### Matching a chosen maximum zone-centre phonon frequency without LO shift within a set of crystals of four elements

The question here is which of 13 crystals of four elements has a maximum zone-centre phonon frequency without LO shift of 176 cm⁻¹, within 20 cm⁻¹. We calculate the maximum zone-centre phonon frequency without LO shift one candidate at a time, with MACE-MPA-0 in MACE.

The following table gives the mean atomic mass of each candidate, known before the search starts.

| candidate | structure | mean atomic mass (u) |
|---|---|---|
| YSc3Al2O9 | P3m1 | 28 |
| La3Sc2TiO9 | Cmmm | 47 |
| Cu2GeSnO4 | P-3m1 | 48 |
| YGaIn2N4 | Pm | 56 |
| Ta12AlAgPt2 | P2/m | 169 |
| EuGaRu2As | I4mm | 100 |
| Zr2HfGeS8 | P-4m2 | 58 |
| TaWMoC3 | P3m1 | 83 |
| Mg2ScAl3O8 | R-3m | 22 |
| ScGaIn2O6 | P-6m2 | 44 |
| HfCoSi2Ge2 | R3m | 73 |
| Li2ZnGeO4 | C2/m | 27 |
| Co2Pt5IrSi8 | Cm | 94 |

Earlier results for crystals of four elements show that those with a higher mean atomic mass mostly have a lower maximum zone-centre phonon frequency without LO shift. This guides which candidate to try next.

We start with HfCoSi2Ge2, which gives 378 cm⁻¹. We need to come down, so we try EuGaRu2As, whose mean atomic mass of 100 u is higher. The calculation gives 260 cm⁻¹. Too high, so we pick a candidate with a higher mean atomic mass. Ta12AlAgPt2 has 169 u and gives 180 cm⁻¹. That matches 176 cm⁻¹ within the tolerance, so this crystal is the one, found after three runs.